Films with (100) faces: a search by ionisation energy

We search 12 films with (100) faces for one with an ionisation energy of 7.323 eV, allowing 0.100 eV either way. Each candidate is calculated on its own, with LDA in SIESTA. Keep in mind that the structures were first relaxed with r2SCAN, and only then were the values calculated with another method.

Earlier calculations give us the band gap of every candidate, listed here:

| candidate | crystal structure | film | band gap (eV) |
|---|---|---|---|
| Pb4TeSeS2(100) | C2/m | 7.0 Å | 0.42 |
| Ga2O3(100) | C2/m | 11.9 Å | 2.08 |
| Ga2SeS(100) | Pmn2_1 | 9.3 Å | 1.09 |
| SiO2(100) | rutile | 10.5 Å | 4.65 |
| HfNbO4(100) | P-42_1m | 9.6 Å | 0.44 |
| Ga3Sb2P(100) | Imm2 | 4.2 Å | 1.27 |
| CuAsS(100) | Pnma | 5.6 Å | 0.38 |
| MgZn4S5(100) | Imm2 | 7.6 Å | 2.82 |
| ZnSiN2(100) | Pna2_1 | 5.2 Å | 2.42 |
| Ca4Bi2O(100) | I4/mmm | 4.7 Å | 1.06 |
| Ga2InSb3(100) | I-4m2 | 4.4 Å | 0.79 |
| CsAg3S2(100) | C2/m | 21.9 Å | 0.43 |

For films with (100) faces, a larger band gap mostly goes with a higher ionisation energy, as earlier results show. That helps us decide which candidate to try.

We start with Pb4TeSeS2(100). Its ionisation energy comes out as 5.297 eV. Too low. So we look for a larger band gap and choose Ga2O3(100), at 2.08 eV. Its result is 7.299 eV. With 7.299 eV for Ga2O3(100), we have reached the target of 7.323 eV, after two runs.